### Tuning the pressure of RuS (zinc blende) by volume per atom

For RuS (zinc blende), we look for the volume per atom that gives a pressure of −11.8 GPa, accepting a deviation of 1.0 GPa. The runs are done with VASP at the PBE level. Each run must use one of the settings 16.618, 16.883, 17.512, 17.587, 17.938, 18.29, 18.638, 18.818, 19.345 and 20.709 Å³. Other settings are not available.

The starting point is 16.618 Å³, with a result of 9.3 GPa.

Known from physics: a smaller volume means a higher pressure. With the current value too high, the search moves to 17.512 Å³ and obtains 0.5 GPa.

A straight line through the two latest points gives about 18.762 Å³. We run the nearest available setting, 18.818 Å³, and get −8.6 GPa.

A straight line through the last two runs reaches the target at about 19.277 Å³. The nearest available setting is 19.345 Å³, which gives −11.2 GPa.

That is close enough to the target, and no further run is needed.